The question is which of 14 films that contain arsenic has a surface energy of 0.619 J/m², within 0.030 J/m². The surface energy is calculated with PBEsol in Quantum ESPRESSO, one candidate at a time. Values of the mean nearest-neighbour distance, known from earlier calculations, are given for each candidate in the table below.

| candidate | crystal structure | film | mean nearest-neighbour distance (Å) |
|---|---|---|---|
| SrCd2As2(0001) | P-3m1 | 22.0 Å | 2.77 |
| CaCoAgAs2(100) | I-4m2 | 4.1 Å | 2.43 |
| NiAs2(100) | Pnnm | 7.1 Å | 2.28 |
| In2SbAs(010) | Cm | 13.4 Å | 2.68 |
| In5Sb2As3(100) | I-4m2 | 6.7 Å | 2.69 |
| Al2AsP(11-20) | R3m | 3.9 Å | 2.33 |
| GaInSbAs(11-20) | R3m | 6.5 Å | 2.54 |
| AlIn2As3(11-20) | P3m1 | 6.3 Å | 2.54 |
| MnCuAs(100) | P4/nmm | 5.3 Å | 2.43 |
| In3As2P(11-20) | P3m1 | 6.4 Å | 2.58 |
| Ga3AsP2(100) | I-4m2 | 7.8 Å | 2.35 |
| SrCaNi4As4(010) | C2/m | 4.1 Å | 2.39 |
| AlAs(11-20) | wurtzite | 6.0 Å | 2.43 |
| Fe2AsI(11-20) | P-6m2 | 3.7 Å | 2.44 |

Earlier results for films that contain arsenic show that those with a larger mean nearest-neighbour distance mostly have a lower surface energy, and this guides the choice of candidates.

1. The first candidate is NiAs2(100), with a surface energy of 1.494 J/m².
2. A value that is too high calls for a larger mean nearest-neighbour distance, so In5Sb2As3(100), whose mean nearest-neighbour distance is 2.69 Å, is calculated next, giving 0.521 J/m².
3. The last two results, taken along a straight line, suggest a mean nearest-neighbour distance of roughly 2.65 Å. Among the candidates left, In2SbAs(010) with 2.68 Å is the closest match and gives 0.479 J/m².
4. With In2SbAs(010), the result moved the wrong way, a sign that the mean nearest-neighbour distance does not determine everything. The search proceeds nonetheless. Since the result falls short of the target, the next choice is In3As2P(11-20), whose mean nearest-neighbour distance of 2.58 Å is smaller. It yields 0.618 J/m².

This is the crystal that matches 0.619 J/m², found after four runs.